**Matching the maximum zone-centre phonon frequency without LO shift of AlCu (R-3m) to a target value through the strain along [0001] under uniaxial stress**

At which strain along [0001] under uniaxial stress does the maximum zone-centre phonon frequency without LO shift of AlCu (R-3m) come to 319 cm⁻¹, within 2 cm⁻¹? This is determined with PBEsol in VASP 6.6.1. Calculations are available for -1.2, 0, +1.2 and +2.4 % only.

The search is started at 0 %, which gives 308 cm⁻¹. The value falls short of the target, but the direction of change cannot be told from a single run. A further run at -1.2 % gives 318 cm⁻¹. This is within the tolerance, and the search is ended.